**Screening films with (10-11) faces by density of states near the Fermi level**

To find a density of states near the Fermi level of 0.347 states/eV per atom, within 0.040 states/eV per atom, among 12 films with (10-11) faces, we evaluate the candidates one at a time with PBEsol in the unnamed plane-wave code. Previous calculations fix the mean nearest-neighbour distance of every candidate. The table below gathers these results.

```
candidate         crystal structure                     film  mean nearest-neighbour distance (Å)
Mg3Sc2B10(10-11)                  –  11 Å, Sc at the surface                               1.9502
TiB2(10-11)                  P6/mmm                    6.1 Å                               1.8992
Mo10S2O13(10-11)                  –   10 Å, S at the surface                               2.0342
Ta6Al7(10-11)                  R-3m                    4.4 Å                               2.5813
Zr2HfB6(10-11)                    –  13 Å, Hf at the surface                               2.0224
NbCo6Ge6(10-11)              P6/mmm                   11.2 Å                               2.3817
Ni4Pd(10-11)                   R-3m                    4.4 Å                               2.3634
Ta2N(10-11)                   P-31m                   13.4 Å                               2.0989
Fe2Ni3(10-11)                  R-3m                    6.4 Å                               2.3809
Ta6V7(10-11)                   R-3m                   12.8 Å                               2.5715
Zr3O2(10-11)                   R-3c                    9.2 Å                               2.1722
NbB2(10-11)                  P6/mmm                   16.6 Å                               1.9724
```

The search draws on a trend among films with (10-11) faces: in earlier results, those with a larger mean nearest-neighbour distance mostly show a higher density of states near the Fermi level.

For the first candidate, Ni4Pd(10-11), the calculation gives 1.794 states/eV per atom.

The value lies above the target, and TiB2(10-11), with a smaller mean nearest-neighbour distance of 1.8992 Å, comes next. The calculation yields 0.353 states/eV per atom.

This matches the target of 0.347 states/eV per atom, and the search stops after two runs.